Here is the search for an elastic constant C12 of 18.81 GPa, within 4.00 GPa, among 9 crystals of space group I4/mmm. The elastic constant C12 was calculated for one candidate at a time, with SevenNet-l3i5+D3(BJ) in SevenNet.

Earlier calculations already give us the mean nearest-neighbour distance for every candidate, listed here:

```
candidate     mean nearest-neighbour distance (Å)
HgI                                        2.7268
Cd3Br4F2                                   2.4362
Sc4InN5                                    2.2309
Na2La2Si3O10                               1.8904
Na5Cl4F                                    2.5612
HgCl                                       2.4680
Zr4HfO10                                   2.2085
Sc4AlN5                                    2.1229
Li2MgSb2O7                                 2.0211
```

For crystals of space group I4/mmm, previous results suggest that where the mean nearest-neighbour distance is larger, the elastic constant C12 is mostly lower. I let that guide the search.

1. I started with Na5Cl4F, which came out at 24.31 GPa.
2. With the result too high, I turned to HgI, which has a larger mean nearest-neighbour distance (2.7268 Å), and obtained 18.63 GPa.

This crystal fits the target, so no further candidates needed checking.